## A search over pressure for a chosen mean nearest-neighbour distance of TiC (rock salt)

Calculations with PBEsol in GPAW were used to determine at which pressure the mean nearest-neighbour distance of TiC (rock salt) came to 2.1494 Å, within 0.0010 Å. Only the settings 0, 2.5, 5 and 10 GPa were available for the runs.

The first value obtained, at 2.5 GPa, was 2.1422 Å.

At this stage the result was too low. It is known that pressure usually brings the atoms closer together, so the search moved to 0 GPa. There the value was 2.1487 Å. This was within the tolerance, and the search ended there.